Runs with LDA in CP2K are used to locate the strain along [1-100] under uniaxial stress at which the band gap of MoAsF (R3m) equals 1.16 eV, within 0.01 eV. Available settings for the runs: 0, +0.75, +1.5 and +2.25 %. No other values can be run.

The first calculation, at +2.25 %, yields 1.06 eV.

The starting setting was the end of the available range, and its value was too low. The search can move in one direction only. Next: +1.5 %, giving 1.10 eV.

Same direction, further: run at +0.75 %, giving 1.12 eV.

Right direction, too short a step. Run at 0 %: 1.15 eV.

That meets the target 1.16 eV within tolerance. Search stopped after four runs.